# Grüneisen parameter across crystals of space group I4_1/amd: a search for a target value

Which of 9 crystals of space group I4_1/amd has a Grüneisen parameter of 1.4, within 0.1? We calculate the Grüneisen parameter candidate by candidate with PBEsol in Quantum ESPRESSO.

The table below lists the formation energy of each candidate from earlier calculations.

| candidate | formation energy (eV/atom) |
|---|---|
| YPO4 | −3.136 |
| CaCrO4 | −2.450 |
| YTaO4 | −3.206 |
| HfSiO4 | −3.312 |
| CaSi2 | −0.425 |
| GeO2 | −1.671 |
| SrSi2 | −0.434 |
| ZrSiO4 | −3.249 |
| ZrTiO4 | −3.253 |

For crystals of space group I4_1/amd, earlier results link a higher formation energy with a larger Grüneisen parameter in most cases. The next choice relies on this.

The search opens with YPO4. Its Grüneisen parameter is 0.8.

To raise the result, we pick SrSi2, whose formation energy is higher at −0.434 eV/atom. The calculation gives 1.4.

This crystal is the one the search looks for, and the search ends after two runs.